### Picking one of the crystals of space group R-3m that contain rhodium by its density of states near the Fermi level

We have 11 crystals of space group R-3m that contain rhodium. We want one with a density of states near the Fermi level of 1.23 states/eV per atom, give or take 0.04 states/eV per atom. Each candidate is calculated in turn with PBEsol in FLEUR. The crystal structures were relaxed beforehand with PBE. Each candidate's mean atomic mass is known in advance, as follows:

```
candidate   mean atomic mass (u)
Co2RhIr                      103
Y4MgScRh2                     79
Li2ScTaRh4                    81
Zr2Rh3Mo                      98
Li2ScVRh4                     65
Al4NiRhRu2                    59
CoRh                          81
Al2Cu3Rh3                     69
Li2ScNbRh4                    70
Li2ScTiRh4                    65
Co2PtRh                      104
```

Among crystals of space group R-3m that contain rhodium, a higher mean atomic mass mostly goes with a higher density of states near the Fermi level. Earlier results show this. It guides which candidate to try next.

We start with Li2ScTiRh4. The result is 0.46 states/eV per atom. Too low. The next choice is Zr2Rh3Mo, whose mean atomic mass is higher, at 98 u. Its result is 0.90 states/eV per atom. The last result is too low. So the next candidate has a higher mean atomic mass: Co2PtRh, at 104 u. It gives 1.25 states/eV per atom. This crystal is the one sought. The search took three runs.